# Finding the thickness of a hydrogen-capped film with (110) faces that gives SiGe (zinc blende) a prescribed minimum direct gap

Calculations with PBE0@PBE in GPAW are used to determine the thickness of a hydrogen-capped film with (110) faces at which the minimum direct gap of SiGe (zinc blende) equals 2.589 eV, within 0.030 eV. The calculations were performed on structures previously relaxed with PBE. It is assumed that runs are possible at 6, 7.9, 9.9 and 11.9 Å and at no other settings.

The first run, at 11.9 Å, gives 2.333 eV.

The value from the first run, made at a limiting setting, is too low. The search is thus confined to one side, and 7.9 Å is tried next, giving 2.609 eV. This meets the target: at 7.9 Å, the value is 2.609 eV.